I want the volume per atom of CoRu7 (P4/mmm) to come to 13.062 Å³, within 0.006 Å³, and I search for the strain along [001] under uniaxial stress that achieves this with PBEsol calculations in VASP. Keep in mind that the calculations cover just -0.8, 0, +0.8 and +1.6 %. Values in between were not computed.

Starting at 0 %, I obtain 12.983 Å³. The value so far is too low. Since stretching a crystal usually gives it more volume, I know which side to search on, and I try +0.8 % next. It gives 13.024 Å³. By a straight line through the two most recent points, the target lies at about +1.54 %. At +1.6 %, the closest setting I can use, I get 13.066 Å³. The result lies within the tolerance, so I am done after three runs.